The aim here is to find the share of Be replaced by Mn for which BeSe (zinc blende) has a bulk modulus of 79.9 GPa, within 2.0 GPa, using PBEsol calculations in VASP. Runs are limited to 0, 25, 50, 75 and 100 %, and no intermediate settings are available.

At 75 %, the starting point, the result is 60.4 GPa. This is too low, and a single run does not show which way to go, so a second run is made at 25 %. It gives 72.0 GPa. The last step went the right way but not far enough, so the next run is at 0 %, further on. It gives 79.5 GPa. This agrees with the target of 79.9 GPa within the tolerance, and the search ends after three runs.

The table below gives the complete set of runs described here, in chronological order.

| share replaced (%) | bulk modulus (GPa) |
|---|---|
| 75 | 60.4 |
| 25 | 72.0 |
| 0 | 79.5 |